The search concerned 13 crystals of space group R-3m. A band gap of 2.874 eV, with a tolerance of 0.200 eV, was to be found, and the candidates were calculated one at a time at the PBE level with Quantum ESPRESSO. The crystal structures had been relaxed beforehand with r2SCAN.

The following table lists the candidates together with their known mean atomic mass.

| candidate | mean atomic mass (u) |
|---|---|
| Ba2N | 96 |
| YOF | 41 |
| Cs2O | 94 |
| Ru3W | 122 |
| LaCuSe2 | 90 |
| TiW | 116 |
| YSeF | 62 |
| LaAgO2 | 70 |
| ZrTiN2 | 42 |
| NaBiF4 | 51 |
| LaCuS2 | 67 |
| ScAgO2 | 46 |
| GeSn | 96 |

Among crystals of space group R-3m, a higher mean atomic mass has mostly been found together with a smaller band gap in earlier results. The choice of the next candidate is guided by this.

1. For NaBiF4, calculated first, the result was 4.524 eV.
2. A result above the target was obtained, so LaAgO2 was selected, having a higher mean atomic mass of 70 u. The calculation gave 2.961 eV.

This crystal is therefore the one that was sought, and the search is ended.